# Screening elemental crystals for a target linear thermal expansion coefficient at 300 K

Which of 9 elemental crystals has a linear thermal expansion coefficient at 300 K of 19 ×10⁻⁶/K, within 1 ×10⁻⁶/K? We calculated the linear thermal expansion coefficient at 300 K with PBEsol in VASP 6.6.1, one candidate at a time. As a starting point, the table below lists the bulk modulus of each candidate as obtained in earlier calculations.

| candidate | bulk modulus (GPa) |
|---|---|
| Ir (R-3m) | 388.5 |
| Sc (hcp) | 57.5 |
| Rh (R-3m) | 295.5 |
| Sr (hcp) | 12.0 |
| Rh (fcc) | 297.4 |
| Au (fcc) | 175.9 |
| Ag (fcc) | 118.5 |
| Ga (Cmce) | 61.4 |
| Cu (P6_3/mmc) | 166.0 |

Among elemental crystals, a higher bulk modulus has mostly been found together with a smaller linear thermal expansion coefficient at 300 K in earlier results, and the selection of candidates was guided accordingly.

The calculation for Ag, taken first, gives 17 ×10⁻⁶/K. As the result falls short of the target, we turned to a crystal with a lower bulk modulus, namely Ga (61.4 GPa), which yields 19 ×10⁻⁶/K. As this value matches the target within the tolerance, the search ends with this crystal, after two runs in total.